## Crystals that contain zinc: selection by volume per atom

The search covers 15 crystals that contain zinc and seeks a volume per atom of 11.668 Å³, within 0.600 Å³. Each step is one MACE-MPA-0 calculation in MACE 0.3.16. Known beforehand is the mean atomic mass of every candidate:

| candidate | mean atomic mass (u) |
|---|---|
| Zn2AgAu (Heusler) | 108.90 |
| Zn3Tl2TeN2 (P6/mmm) | 95.06 |
| Nb3Zn (Pmm2) | 86.02 |
| Mg2ZnHgTe4 (I-42m) | 103.12 |
| Mg2Zn3O5 (R3m) | 32.47 |
| ZnTe (Cmcm) | 96.49 |
| ZnAl2O4 (spinel) | 26.19 |
| Ca3Zn4As4 (Immm) | 61.95 |
| Zn4Bi2O (I4/mmm) | 99.35 |
| MgZnGa2In2O8 (Pm) | 41.91 |
| Ta2ZnO6 (P4_2/mnm) | 58.14 |
| MgZn2HgSe4 (Pmm2) | 83.94 |
| Y6ZnInC2 (P4/mmm) | 73.77 |
| MnZn2CdO4 (Pm) | 45.26 |
| Zn2CdHgS4 (P3m1) | 71.50 |

The choice uses a trend from earlier results for crystals that contain zinc: where the mean atomic mass is higher, the volume per atom is mostly larger.

1. For Zn2AgAu, the first candidate, the volume per atom is 16.067 Å³.
2. Since the value is too high, the next candidate has a lower mean atomic mass: Zn3Tl2TeN2, with 95.06 u. Result: 25.343 Å³.
3. Here the rule of thumb fails: Zn3Tl2TeN2 moved the result away from the target. Mean atomic mass is not the whole story. The search goes on. Since the value is too high, the next candidate has a lower mean atomic mass: MgZnGa2In2O8, with 41.91 u. Result: 12.147 Å³.

MgZnGa2In2O8 gives 12.147 Å³ and meets the target. In all, three runs were needed.